The question here is which pressure brings the mean nearest-neighbour distance of ZrSiC2 (R3m) to 1.9477 Å, within 0.0030 Å. We answer it with PET-MAD-S 1.6+D3(BJ) calculations in UPET 0.3.1. The possible settings are 0, 5, 10 and 20 GPa. Runs at other values are not an option.

To begin with, a run at 0 GPa gives 1.9667 Å.
Physics gives a clear hint here, since pressure usually brings the atoms closer together. As the value so far is too high, the next step is 5 GPa, which yields 1.9491 Å.
This meets the target of 1.9477 Å within the tolerance, so no further runs are needed. In all, the search took two runs.